We look for the share of Ba replaced by Ca that brings the volume per atom of Ba6NaLiN2 (P-6m2) to 38.1 Å³, allowing a tolerance of 0.6 Å³. The calculations use PBEsol in VASP. Calculations are available only at 0, 16.7, 66.7, 83.3 and 100 %, so the answer has to be one of these settings.

The first run, at 100 %, gives 28.1 Å³. 66.7 % comes next, because the first run sat at an extreme of the range and fell short. It gives 32.4 Å³.

A straight line through the last two runs reaches the target at about 23 %. The nearest available setting is 16.7 %, which gives 38.2 Å³. The result is therefore acceptable and no further runs are needed.

The complete sequence of runs is set out in the following table.

```
share replaced (%)	volume per atom (Å³)
100	28.1
66.7	32.4
16.7	38.2
```